Using MACE-MPA-0+D3(BJ) in MACE 0.3.16, we search 11 crystals that contain arsenic for one with a shear modulus of 27.81 GPa, allowing a deviation of 0.80 GPa. Candidates are calculated one at a time. Earlier calculations give the mean nearest-neighbour distance for every candidate, as shown in the following table.

| candidate | structure | mean nearest-neighbour distance (Å) |
|---|---|---|
| ZnSnAsP | I2_12_12_1 | 2.4373 |
| SbAsI6 | R3 | 2.8838 |
| Na3AsS4 | I-43m | 2.4348 |
| Al3Ga2Sb2As3 | Cm | 2.4920 |
| Ga6SbAs5 | P3m1 | 2.4728 |
| Al4Sb3As | P-43m | 2.5469 |
| Ga5InAs5P | Cm | 2.4451 |
| Al3SbAs2 | Imm2 | 2.4777 |
| In3AsP2 | P6_3mc | 2.5743 |
| AlAs | wurtzite | 2.4579 |
| Al8AsP7 | Cm | 2.3593 |

Among crystals that contain arsenic, earlier results suggest that the shear modulus is mostly lower when the mean nearest-neighbour distance is larger. The search makes use of this trend.

1. The first candidate is AlAs, with a shear modulus of 32.96 GPa.
2. Since the result is above the target, we look for a larger mean nearest-neighbour distance. Al4Sb3As, at 2.5469 Å, gives 27.26 GPa.

The search ends here, as this crystal matches what we were looking for.